**Search over pressure for a target change in volume per atom of In2SbP (R3m)**

The aim is to find the pressure at which In2SbP (R3m) has a change in volume per atom of -4.086 % to within 0.400 %. Each run is a PBE calculation in VASP. Only 2, 4, 6 and 8 GPa can be used as settings for the runs.

The search begins at 8 GPa, with a result of -12.314 %. Too low a value from the first run, made at the outermost setting, leaves one side to search. Running 6 GPa next yields -9.953 %. A straight line through the last two results puts the target near 1.0 GPa. We run the nearest available setting, 2 GPa, and get -3.986 %. This is within the tolerance, so the search ends after three runs.